We want the surface energy of WSiGe (I4mm) at 1.959 J/m², within 0.005 J/m². Calculations with PBE in GPAW tell us which thickness of a film with (110) faces achieves this. The answer has to come from a fixed set of settings, because runs are possible only at 4.6, 7, 9.3 and 11.6 Å.

A first calculation at 7 Å gives 1.910 J/m².

The result is below the target. To find the direction, we run at 11.6 Å as well, and obtain 1.961 J/m².

We are now within the tolerance, so no further run is needed. The search takes two runs in total.